The aim is to find, among 10 crystals of three elements, one with an elastic constant C12 of 257 GPa within 8 GPa. Candidates are calculated one at a time with PET-OMat-S in UPET.

Earlier calculations give the volume per atom of each candidate, listed below.

| candidate | structure | volume per atom (Å³) |
|---|---|---|
| Ta2MoC3 | I4/mmm | 11.0 |
| MgCd4S5 | I-4m2 | 25.5 |
| HgSn2Se3 | P-3m1 | 26.8 |
| La2PN | P4/mmm | 23.6 |
| Ag2WO4 | spinel | 15.4 |
| TaRuN2 | P6_3/mmc | 10.4 |
| Hf4Sb4C | I4/mmm | 30.7 |
| Al2GaAs3 | I-4m2 | 23.6 |
| CrCdTe2 | R3m | 33.2 |
| Sc3InN4 | R-3m | 11.9 |

Earlier results for crystals of three elements show that those with a larger volume per atom mostly have a lower elastic constant C12. This guides the choice of candidates.

Starting with Al2GaAs3, the result is 23 GPa.

The value lies below the target. The next candidate has a smaller volume per atom: TaRuN2, at 10.4 Å³, which gives 254 GPa.

This crystal is the one sought, and the search ends here.